Finding the pressure that gives PdTe2 (CdI2 type) a chosen mean nearest-neighbour distance

Problem: find the pressure for which the calculated mean nearest-neighbour distance of PdTe2 (CdI2 type) lies within 0.0010 Å of 2.7016 Å. Method: PBEsol, in Quantum ESPRESSO. Only the following settings are available for runs: 0, 0.5, 1 and 2 GPa.

At 1 GPa, the starting point, the result is 2.7039 Å. Because pressure usually brings the atoms closer together, a result that is too high points toward 2 GPa. Running at 2 GPa, we obtain 2.6978 Å. The available settings 1 GPa and 2 GPa are neighbours, and the target of 2.7016 Å lies between their results, yet neither result is within the tolerance. The closest of the two is 1 GPa, with 2.7039 Å. A straight line between the two results reaches the target at about 1.38 GPa.